Calculations with PET-MAD-S 1.6 in UPET, done for one candidate at a time, are used to find which of 10 crystals of two elements has a shear modulus of 189.1 GPa, within 2.0 GPa. Listed below is the mean nearest-neighbour distance for each candidate, as found in earlier calculations.

```
candidate           mean nearest-neighbour distance (Å)
YHg (CsCl type)                                  3.2180
Si7Pb9 (Cm)                                      2.6474
ZrAg (R-3m)                                      3.0448
AlN (NiAs type)                                  2.0322
NbN (rock salt)                                  2.2098
MgIn (R-3m)                                      3.0592
Sn5C3 (Pmm2)                                     2.2826
BeSe (zinc blende)                               2.2361
GeS (rock salt)                                  2.7094
Si3Sn (C2/m)                                     2.4062
```

Earlier results for crystals of two elements show that those with a larger mean nearest-neighbour distance mostly have a lower shear modulus. This guides the choice of candidates.

1. The search begins with ZrAg, which gives 12.1 GPa.
2. Since the result is too low, the next candidate has a smaller mean nearest-neighbour distance. AlN, with 2.0322 Å, gives 189.4 GPa.

The target of 189.1 GPa is met within the tolerance by this crystal, and no further candidates are needed.